# Screening single layers that contain sulfur for a chosen value of electron affinity

Which of these 9 single layers that contain sulfur has an electron affinity of 5.006 eV, within 0.060 eV? I answered this with HSE03 calculations in VASP 6.6.1, one candidate after another. The geometries come from an earlier relaxation with PBE.

For reference, here is the band gap of every candidate from earlier calculations.

| candidate | band gap (eV) |
|---|---|
| CoC2S2N2 | 1.6 |
| Hf2SeS3 | 1.5 |
| Cr3CoS4Br4 | 1.2 |
| Mo2TeS3 | 1.8 |
| In8Se5S3 | 2.1 |
| ZrTiPtS6 | 1.5 |
| SnS2 | 2.2 |
| HfSnS4 | 1.0 |
| HfSn2S6 | 1.6 |

The choice is guided by earlier results for single layers that contain sulfur, where a larger band gap has mostly come with a smaller electron affinity.

The first candidate is Mo2TeS3, and its electron affinity comes out as 3.885 eV. The result is too low. Next is Cr3CoS4Br4, whose band gap is smaller at 1.2 eV, and it gives 5.611 eV. The result is too high. Next is Hf2SeS3, whose band gap is larger at 1.5 eV, and it gives 4.985 eV. This is the crystal I was looking for.